## Finding a crystal with a given shear modulus among crystals that contain lead

Among 10 crystals that contain lead, we look for a shear modulus of 34.89 GPa within 2.00 GPa. Candidates are run one after another with SevenNet-0 in SevenNet.

For each candidate, the formation energy from earlier calculations is as follows.

```
candidate            formation energy (eV/atom)
Ca6SnPbO2 (Fm-3m)                        -1.618
TiPbSeO2 (P4/mmm)                        -1.596
Sr2ZrPbO6 (P4mm)                         -2.446
Mn4Co8PbSb3 (Pm-3m)                      -0.029
BaZr2PbO6 (Pmm2)                         -2.862
Sc4AgPb (P-6m2)                          -0.306
Pb2SbF (P4/mmm)                          -0.773
CdPbO3 (R-3)                             -0.993
Ba4PbO5 (I4/mmm)                         -2.254
Pb2SeS (R-3m)                            -0.557
```

The choice is guided by earlier results for crystals that contain lead: where the formation energy is higher, the shear modulus is mostly lower. For BaZr2PbO6, the first candidate, the result is 62.41 GPa. Above target, so we choose a higher formation energy. CdPbO3 (-0.993 eV/atom) gives 33.82 GPa. This crystal is the one sought, so the search ends after two runs.